### Search over strain along [110] under uniaxial stress for a target uniaxial stress in InCuSe2 (I-42d)

Calculations with r2SCAN in the unnamed plane-wave code were run to find the strain along [110] under uniaxial stress that brings the uniaxial stress of InCuSe2 (I-42d) to -0.6 GPa, within 0.1 GPa. Only the following settings are available for the runs: -1.6, -0.8, +0.8 and +1.6 %.

Starting at +1.6 %, the calculation yields 1.0 GPa. Because more stretching needs more tensile stress, a value that is too high calls for a move toward -0.8 %. The run there gives -0.5 GPa. This lies within the tolerance, and the search ends here.